## Finding the share of O replaced by N that gives Si3GeO8 (C2/m) the wanted maximum gap near the Fermi level

The maximum gap near the Fermi level of Si3GeO8 (C2/m) should come to 2.631 eV, within 0.010 eV. I searched for the share of O replaced by N that does this, using PBE in Quantum ESPRESSO. All crystal structures come from an earlier relaxation with PBEsol. The calculations can only be done at 0, 4.17, 6.25 and 12.5 %, so those are the values to pick from.

First I tried 0 %. The result was 3.937 eV. The value from the first run was too high, and that run already used an extreme setting. So the search can only go one way. 6.25 % comes next and gives 2.630 eV. This lies within the tolerance of the target. The search took two runs.